**TaNbO5 (Cm): thickness of a film with (010) faces required for a given band gap**

The thickness of a film with (010) faces is sought at which TaNbO5 (Cm) has a band gap of 5.39 eV (tolerance 0.03 eV). Runs are done with PBE0@PBE in GPAW 26.7.0. Structures used here come from an earlier relaxation with PBE. Only 3.9, 5.8, 7.7 and 9.6 Å are available as settings for the runs.

At 7.7 Å, the first calculation yields 5.05 eV.

The result lies below the target. A second run at 9.6 Å is made to find the direction and yields 4.80 eV.

Wrong direction. Going back past the earlier setting to 3.9 Å gives 5.37 eV.

The search ends here, since the result is close enough to the target. Total: three runs.